### Searching among crystals of space group R3m for a prescribed minimum direct gap

Among 10 crystals of space group R3m, a crystal with a minimum direct gap of 5.39 eV within 0.06 eV is sought. The candidates are calculated one after another with PBE in Quantum ESPRESSO 7.5.

Earlier calculations provide the volume per atom for each candidate, as summarized below.

| candidate | volume per atom (Å³) |
|---|---|
| BaPbSO | 24.93 |
| GaInAsP | 25.18 |
| VAlC2 | 11.92 |
| Cd2Pb3Se2S3 | 25.50 |
| Zn2Cd2Te3Se | 31.22 |
| Mg2Pb3Se2S3 | 24.42 |
| MgHfZn3O6 | 12.28 |
| Zn4Te3Se | 27.97 |
| LiAlO2 | 9.05 |
| Y2Sc2InN5 | 13.07 |

For crystals of space group R3m, it is known from earlier results that the minimum direct gap is mostly smaller where the volume per atom is larger. This relation served as a guide in the search.

Calculation of Zn4Te3Se as the first candidate yields 0.61 eV. The value is too low, and LiAlO2, having a smaller volume per atom of 9.05 Å³, is therefore examined. It gives 5.38 eV. This crystal meets the target within the tolerance and is thus the one being looked for.